# Finding the thickness of a film with (001) faces that gives MnF2 (rutile) a chosen mean nearest-neighbour distance

The task here is to find the thickness of a film with (001) faces that brings the mean nearest-neighbour distance of MnF2 (rutile) to 1.9997 Å, with a tolerance of 0.0030 Å. The answer comes from calculations with CHGNet 0.3.0 using the chgnet package. Calculations are available only at the following settings: 5, 6.6, 8.3 and 9.9 Å.

Our starting point is 9.9 Å, which gives 2.0632 Å. Since the first run already sat at one end of the range of settings and its value was too high, the remaining candidates all lie on one side of it. Of these, 8.3 Å comes next, and it gives 2.0521 Å.

The last step went the right way but not far enough, so the next run is at 6.6 Å, further on. It gives 2.0271 Å. The direction was right, but the step was too small. A run further on, at 5 Å, gives 1.9991 Å. The search therefore ends after four runs, since the result is within the tolerance.